### Screening of crystals that contain selenium for a set effective hole mass

PBEsol calculations in the unnamed plane-wave code are run one candidate at a time to find which of 13 crystals that contain selenium has an effective hole mass of 0.403 mₑ, within 0.020 mₑ.

Earlier calculations give the band gap for each candidate, as listed below.

| candidate | structure | band gap (eV) |
|---|---|---|
| Zn6Se5S | P3m1 | 1.31 |
| YBiSeO2 | Cmcm | 1.45 |
| Zn2BeSe2S | P3m1 | 1.88 |
| ZnAg2SiSe4 | I-4 | 0.78 |
| Zn2TeSe | P3m1 | 0.47 |
| Al2Ag2Se3S | C2 | 1.27 |
| Li2HgSiSe4 | Aem2 | 1.69 |
| YBi3Se2O4 | Amm2 | 1.45 |
| Ga3CuP2Se2 | P-4m2 | 0.44 |
| CdPb2SeS2 | P-3m1 | 0.50 |
| ZnCd3SeS3 | Imm2 | 0.96 |
| Zn8Se3S5 | P3m1 | 1.42 |
| BaLi2GeSe4 | I-42m | 1.20 |

Guiding the choice here is a trend from earlier results for crystals that contain selenium, in which a larger band gap mostly comes with a larger effective hole mass.

First, Li2HgSiSe4 is calculated, giving 0.893 mₑ.

Too high. Next comes Zn2TeSe, whose band gap is smaller at 0.47 eV, and it gives 0.205 mₑ.

Using a straight line through the last two results, the target band gap is about 0.82 eV. Among the remaining candidates ZnAg2SiSe4 is closest, at 0.78 eV, and yields 0.278 mₑ.

Drawing a straight line through the last two results points to a band gap of about 1.31 eV. Zn6Se5S, with 1.31 eV, is nearest among those left and gives 0.285 mₑ.

YBiSeO2 follows, as its band gap of 1.45 eV is larger and the last result was too low. The result is 0.574 mₑ.

The last two results, joined by a straight line, suggest a band gap near 1.37 eV. Next is Zn8Se3S5 (1.42 eV), the closest remaining, with 0.386 mₑ.

That value lies within the tolerance, and the search among crystals ends here after six runs.